## Searching crystals of two elements for a wanted volume per atom

Of 11 crystals of two elements, I want the one whose volume per atom is 28.0 Å³, within 0.7 Å³. Calculations with PBE in the unnamed code are done for one candidate at a time.

The following table gives the known mean atomic mass for every candidate.

```
candidate	structure	mean atomic mass (u)
Ca3As	P6/mmm	48.8
ZnSe	zinc blende	72.2
CsBa	P4/mmm	135.1
SnO	Cmc2_1	67.4
MoTe2	P6_3/mmc	117.0
AuPd2	P4/nmm	136.6
B2Se	Cmmm	33.5
PbS	NiAs type	119.6
Ta2Tl	Pn-3m	188.8
Ga2Se	P6_3/mmc	72.8
Si3Ge	Cmmm	39.2
```

The choice is guided by earlier results for crystals of two elements. In these, crystals with a higher mean atomic mass mostly also have a larger volume per atom.

The first candidate is Ga2Se, and its volume per atom comes out as 22.1 Å³. Below target. The next choice is MoTe2, with a higher mean atomic mass of 117.0 u, giving 27.8 Å³. That matches the target of 28.0 Å³, and the search stops after two runs.